# A survey of gold-doped crystals for a chosen change in volume per atom

We seek, among 13 gold-doped crystals, a crystal whose change in volume per atom equals 1.03 % to within 0.20 %, calculating the change in volume per atom of each candidate in turn with VASP using PBE. As a starting point, the distance to the site's neighbours of every candidate is available from earlier calculations, and these values are given in the following table.

```
candidate   crystal structure                                                                defect  mean distance to neighbours (Å)
BeBr2                  P3_121                                            Au-doped, cell of 27 atoms                            2.652
Mg4ZnO5                  R-3m                                            Au-doped, cell of 40 atoms                            2.300
KNiF3        cubic perovskite                                            Au-doped, cell of 30 atoms                            2.293
HfPd2                  I4/mmm                                            Au-doped, cell of 27 atoms                            2.872
Pt2Rh               CdI2 type  Au-doped, +1.5% biaxial strain in the (0001) plane, cell of 27 atoms                            2.816
Mg2Cd4SeS5               P3m1                                            Au-doped, cell of 36 atoms                            2.574
CoNiSi4                  R-3m                                            Au-doped, cell of 24 atoms                            2.518
Ru                        fcc                                            Au-doped, cell of 27 atoms                            2.761
Mg2ZnCdO4                P4mm                                            Au-doped, cell of 32 atoms                            2.355
Al4CuRh                  I422                                            Au-doped, cell of 24 atoms                            2.658
MgIn3Pt2                  R3m                                            Au-doped, cell of 24 atoms                            2.844
PdSe2                    Pa-3                                            Au-doped, cell of 24 atoms                            2.741
ZnTe              zinc blende                                            Au-doped, cell of 32 atoms                            2.727
```

Since earlier results for gold-doped crystals show that those with a larger distance to the site's neighbours mostly have a smaller change in volume per atom, the distance to the site's neighbours of each candidate offered a guide to where its change in volume per atom would lie. The search starts with Au-doped CoNiSi4, for which the calculation gives 4.39 %. The value lies above the target, which points to a candidate whose distance to the site's neighbours is larger. For Au-doped HfPd2, with 2.872 Å, the result is 0.51 %. On a linear estimate from the two latest results, the target corresponds to a distance to the site's neighbours of roughly 2.825 Å, so Au-doped Pt2Rh (2.816 Å), the closest of those left, is calculated next and yields 0.65 %. Joining the last two results by a straight line suggests a distance to the site's neighbours near 2.664 Å. The nearest remaining candidate is Au-doped Al4CuRh, with 2.658 Å, for which the result is 1.63 %. A straight line through the last two points indicates a distance to the site's neighbours of about 2.755 Å, and Au-doped Ru, whose distance to the site's neighbours of 2.761 Å is the nearest among the rest, returns 0.96 %. This value matches the target of 1.03 % within the tolerance, so this crystal is the one sought.